Among 13 crystals of space group Cmmm, one with a Young's modulus of 155.0 GPa, within 10.0 GPa, is sought. Calculations use PET-OMat-S in UPET 0.3.1, for one candidate at a time.

The table below gives the volume per atom of every candidate. These values come from earlier calculations.

| candidate | volume per atom (Å³) |
|---|---|
| CdCo6Cu2Si3 | 11.6 |
| BiVO4 | 13.3 |
| MgSc2V2Cd | 19.8 |
| CaAgPt4 | 19.6 |
| CoNiCu2 | 11.3 |
| Sc3GaN4 | 11.2 |
| MgIn2Sn | 25.9 |
| Ir2RuWO8 | 11.2 |
| TiRuS4 | 18.7 |
| V8N5 | 10.1 |
| VIr3O8 | 10.9 |
| CdAuGe8 | 21.7 |
| ZrMo3N4 | 10.6 |

Among crystals of space group Cmmm, earlier results link a larger volume per atom to a lower Young's modulus in most cases. This guides the search. For Sc3GaN4, the first candidate, the Young's modulus is 296.1 GPa. This is too high. So a crystal with a larger volume per atom is next: TiRuS4, with a volume per atom of 18.7 Å³. It gives 69.8 GPa. Since the result is too low, BiVO4 comes next. Its volume per atom of 13.3 Å³ is smaller. The calculation gives 149.9 GPa. This is the crystal that was looked for. The search took three runs.